Using PBE in VASP, I calculate the mean nearest-neighbour distance of one candidate at a time, looking among 12 crystals of two elements for a value of 2.721 Å within 0.040 Å.

The mean atomic mass is already known for each candidate, as listed below.

| candidate | structure | mean atomic mass (u) |
|---|---|---|
| KI | NiAs type | 83.00 |
| In2Se3 | R-3c | 93.31 |
| PrN | rock salt | 77.46 |
| YSn3 | Cu3Au type | 111.26 |
| PdSe | wurtzite | 92.70 |
| TeO2 | rutile | 53.20 |
| ZnS | P3_121 | 48.72 |
| Al2Fe | P4/mmm | 36.60 |
| RuSb2 | Pnnm | 114.86 |
| RuMo | P-3m1 | 98.51 |
| Si3Ge | R3m | 39.22 |
| Ag2Au5 | R-3m | 171.51 |

I rely on a trend from earlier results for crystals of two elements: those whose mean atomic mass is higher mostly have a mean nearest-neighbour distance that is larger.

The first candidate is Al2Fe, and its mean nearest-neighbour distance comes out as 2.472 Å. Too low. I pick TeO2, with a higher mean atomic mass of 53.20 u, and get 2.179 Å. The result of TeO2 moved away from the target, against the rule of thumb, so the mean atomic mass is not all that counts. Since the value falls short, I move to a higher mean atomic mass and choose RuMo (98.51 u). The result is 2.682 Å. It matches the target of 2.721 Å, and I stop after three runs.